## Searching among films that contain tin for a wanted ionisation energy

The goal is to find which of 13 films that contain tin has an ionisation energy of 5.2 eV, within 0.1 eV. The ionisation energy is calculated with r2SCAN in VASP, one candidate at a time. A relaxation with PBEsol was done first. The calculations here use the resulting structures.

For each candidate, the band gap is already known from earlier work. The table shows these values.

<table>
<tr><th>candidate</th><th>crystal structure</th><th>film</th><th>band gap (eV)</th></tr>
<tr><td>Sn2Sb2Te4Se(010)</td><td>Cm</td><td>6.1 Å</td><td>0.58</td></tr>
<tr><td>Ge3Sn(010)</td><td>P2_1/m</td><td>8.2 Å, H-capped</td><td>1.39</td></tr>
<tr><td>Ge2Sn(11-20)</td><td>P-3m1</td><td>6.3 Å, H-capped</td><td>1.32</td></tr>
<tr><td>Si2GeSnC2(010)</td><td>Cm</td><td>3.4 Å</td><td>1.58</td></tr>
<tr><td>GeSnO4(100)</td><td>P-42_1m</td><td>6.9 Å</td><td>2.29</td></tr>
<tr><td>SnPbTeSe(11-20)</td><td>R3m</td><td>8.8 Å</td><td>0.96</td></tr>
<tr><td>HfSnS4(110)</td><td>Imma</td><td>10.2 Å</td><td>1.41</td></tr>
<tr><td>SnPb2TeSe2(100)</td><td>Imm2</td><td>8.7 Å</td><td>0.78</td></tr>
<tr><td>Sn4Pb2Te3Se3(110)</td><td>P2/m</td><td>11.3 Å</td><td>0.37</td></tr>
<tr><td>MgSnCS(11-20)</td><td>R3m</td><td>5.7 Å</td><td>0.26</td></tr>
<tr><td>SiGeSn(100)</td><td>C2/m</td><td>18.6 Å, H-capped</td><td>0.51</td></tr>
<tr><td>Sn2TeS(11-20)</td><td>R-3m</td><td>8.5 Å</td><td>0.80</td></tr>
<tr><td>Zr3Sn3Te2S10(110)</td><td>–</td><td>8 Å, Te at the surface</td><td>0.50</td></tr>
</table>

We use a trend to guide the search. For films that contain tin, earlier results link a larger band gap to a higher ionisation energy in most cases. For the first run, I chose SiGeSn(100). Its calculated ionisation energy is 4.5 eV. This is too low. The next choice is Sn2TeS(11-20), which has a larger band gap of 0.80 eV. Its result is 4.6 eV. The result falls short of the target. The next crystal needs a larger band gap. Ge2Sn(11-20) fits this with 1.32 eV. Its result is 4.8 eV. Since the value is too low, the search moves to a larger band gap. The next candidate is Si2GeSnC2(010), with 1.58 eV. It gives 5.2 eV. This crystal meets the target. No further candidates need to be checked.